### Selecting a crystal with a target minimum optical phonon frequency from crystals that contain indium

Among 11 crystals that contain indium, the aim was to find one with a minimum optical phonon frequency of 62 cm⁻¹ within 4 cm⁻¹. The minimum optical phonon frequency was calculated for one candidate at a time with LDA in SIESTA 5.4.2. The volume per atom of each candidate, known from earlier calculations, is listed below.

```
candidate  structure  volume per atom (Å³)
YInCu2       Heusler                16.806
GaIn2As2P       Imm2                25.040
GaInCu2O4      P-3m1                11.979
In4As2PN          Cm                23.597
ScInN2          R-3m                11.661
YInAu2       Heusler                19.832
CaInAs      P6_3/mmc                23.827
AlIn2Sb2N      I-4m2                25.044
YIn3N4          Cmmm                12.846
ScInS3      P6_3/mmc                22.098
In3SbAs2       I-4m2                29.865
```

Earlier results for crystals that contain indium had shown a tendency for those with a larger volume per atom to have a lower minimum optical phonon frequency, and the search made use of this.

The initial candidate, CaInAs, gave a minimum optical phonon frequency of 32 cm⁻¹. The value was below the target. A crystal with a smaller volume per atom, YInAu2 at 19.832 Å³, was calculated next and yielded 83 cm⁻¹. Fitting a straight line to the last two points gave a volume per atom of roughly 21.477 Å³ for the target. The candidate nearest to this, ScInS3 (22.098 Å³), gave 42 cm⁻¹. The search ended without a match. From the results obtained and the rule that guided the search, the volume per atom of the wanted crystal was expected to lie between 19.832 Å³ and 22.098 Å³, but none of the untried candidates fell in that range. The closest result was that of ScInS3, at 42 cm⁻¹.